What biaxial strain in the (001) plane brings the mean nearest-neighbour distance of WO3 (Pbcn) to 1.7863 Å? We accept anything within 0.0001 Å and find it with r2SCAN calculations in the unnamed code. The list of possible settings is short: -3, -2, -1 and 0 %. Nothing outside that list can be run.

A first run at -3 % gives 1.7958 Å. Since the first run sat at one end of the range and its value was already too high, there is only one direction left to go. So we move to -2 %, which gives 1.7936 Å. That step went the right way but not far enough, so we go on to -1 %. It gives 1.7863 Å. That is within the tolerance, and the search stops after three runs.